Searching crystals of space group Cmmm for a target formation energy

The aim is to find, among 13 crystals of space group Cmmm, a crystal whose formation energy is -1.13 eV/atom within 0.06 eV/atom. We use PBEsol in the unnamed plane-wave code and calculate one candidate at a time. The mean nearest-neighbour distance of each candidate is known from previous calculations and is given in the table.

```
candidate,mean nearest-neighbour distance (Å)
Li2CoCl4,2.4320
BiSbSe4,2.7358
BaCu3O4,2.0213
LaWB4,2.0554
AgMo3,2.6909
TaWSi2Ge2,2.6654
La3Ge7,2.9314
Co2WMo,2.6053
AgW3,2.7128
BaSrZr2O6,2.2116
Mn3Co2NiGe6,2.4302
FeCoNi6,2.4532
VNi3Si8,2.3370
```

Earlier results for crystals of space group Cmmm show that those with a larger mean nearest-neighbour distance mostly have a higher formation energy. This guides the choice of candidates.

First we calculate AgMo3 and obtain 0.23 eV/atom. This is too high, so we go to a crystal with a smaller mean nearest-neighbour distance: VNi3Si8, whose mean nearest-neighbour distance is 2.3370 Å. It gives -0.32 eV/atom. Too high, so we pick a smaller mean nearest-neighbour distance. For LaWB4, with 2.0554 Å, we get -0.49 eV/atom. The result is above the target. Next is BaCu3O4, with a smaller mean nearest-neighbour distance of 2.0213 Å, which gives -1.13 eV/atom. This crystal meets the target of -1.13 eV/atom, so the search stops after four runs.